Tuning the band gap of Ta3NbO10 (Pm) through the strain along [010] under uniaxial stress

We searched for the strain along [010] under uniaxial stress that gave Ta3NbO10 (Pm) a band gap of 1.474 eV, within 0.020 eV. The calculations used PBEsol in SIESTA. A prior relaxation with PBE supplied the crystal structures. The available settings were -1, -0.5, 0, +0.5 and +1 %. No others could be used.

At -1 %, the first run gave 1.873 eV. The first run sat at the edge of the available settings, and its value came out too high. That left one side to search. -0.5 % came next and gave 1.753 eV.

From the last two runs, a straight line gave about +0.66 %. We took +0.5 %, the closest available. It gave 1.476 eV. This was within the tolerance. The search stopped.